**SrMg2As2 (P-3m1): adjusting strain along [0001] under uniaxial stress to reach a prescribed minimum direct gap**

The aim is to find the strain along [0001] under uniaxial stress at which the minimum direct gap of SrMg2As2 (P-3m1) reaches 1.23 eV, within 0.01 eV. This is determined by a series of PBEsol calculations in VASP 6.6.1. Within this study, a crystal can be evaluated at 0, +1.5, +3 and +4.5 % only.

The search begins at +3 %, where the result is 1.35 eV. The value is too high. Since one run alone does not indicate the direction, a further calculation is performed at 0 %. It yields 1.53 eV.

A linear estimate from the two latest runs gives approximately +5.0 %. The nearest available setting is +4.5 %, where the result is 1.24 eV. This agrees with the target of 1.23 eV within the tolerance, and the search ends after three runs.